# Search over pressure for a chosen volume per atom of GaAlN2 (R-3m)

The question is which pressure brings the volume per atom of GaAlN2 (R-3m) to 8.482 Å³, within 0.020 Å³. Each run uses LDA in Quantum ESPRESSO. Only the settings 0, 3, 6 and 12 GPa are available for runs.

A first calculation at 0 GPa yields 8.655 Å³. Because pressure lowers the volume per atom, a value that is too high points to 6 GPa. That setting gives 8.470 Å³. That meets the target of 8.482 Å³ within tolerance. The search stops here, after two runs.